At which biaxial strain in the (0001) plane does the in-plane stress of Si2GeC (P3m1) reach -0.687 GPa, within 0.100 GPa? We answer this with PBEsol calculations in GPAW 26.7.0. We can only run the calculation at the following settings: -1, -0.5, +0.5 and +1 %.

The first run, at +1 %, gives 1.393 GPa. The current value is too high, and since more stretching needs more tensile stress, we choose +0.5 % for the next run. It yields 0.765 GPa.

Fitting a straight line through the last two results gives about -0.66 %. The next run is at -0.5 %, as close as we can get, and it gives -0.750 GPa. That is within the tolerance, and the search ends here.